The question is which share of In replaced by Al gives MgIn2S4 (spinel) a static permittivity of 12.24, within a tolerance of 0.08. Each step is a calculation with PBE, carried out in the unnamed code. Because runs can only be performed at 0, 25, 50, 75 and 100 %, the question comes down to choosing among these settings.

A first calculation at 25 % yields 12.40. That is too high, but a single run does not reveal which way to go, so a second run follows at 75 %. It gives 11.42.

With the target caught between 25 % and 75 %, a run at 50 % is the natural next step. It yields 12.02. The search closes without a match. The target of 12.24 lies between the results for 25 % and 50 %, two adjacent settings, but both miss by more than the tolerance allows. Of the pair, 25 % comes nearest with 12.40. Interpolating linearly between them puts the target at about 36 %.